The question taken up next concerns Ga2TeSe (P-6m2): which pressure gives it a minimum optical phonon frequency of 27 cm⁻¹, to within 1 cm⁻¹? It is settled by calculations with r2SCAN+D3(BJ) in the unnamed plane-wave code. Calculations are available at 0, 1, 2, 3 and 4 GPa and at no other settings.

The first run, at 1 GPa, gives 23 cm⁻¹. Because one result cannot indicate the direction, and this one lies below the target, a second point at 3 GPa is calculated. It comes out at 30 cm⁻¹. The linear estimate from the last two runs is about 2.1 GPa, and the nearest available setting, 2 GPa, yields 27 cm⁻¹. The run at 2 GPa gives 27 cm⁻¹, which meets the target. In all, three runs were needed.

Each of the runs discussed so far appears in the table that follows, arranged in order of execution.

| pressure (GPa) | min. optical phonon at Γ (cm⁻¹) |
|---|---|
| 1 | 23 |
| 3 | 30 |
| 2 | 27 |